Target: a density of 3.94 g/cm³ for Ca2SiO4 (I4/mmm), to within 0.01 g/cm³, by varying the biaxial strain in the (100) plane. Calculations were done with r2SCAN+D4 in the unnamed plane-wave code. Calculations can only be run at the following settings: -1, 0, +1 and +2 %.

Starting at 0 %, we obtain 3.89 g/cm³. At this stage the value is too low. Given that stretching a crystal usually lowers its density, the next setting is -1 %, at 3.94 g/cm³. That is within the tolerance of the target, so the search stops here.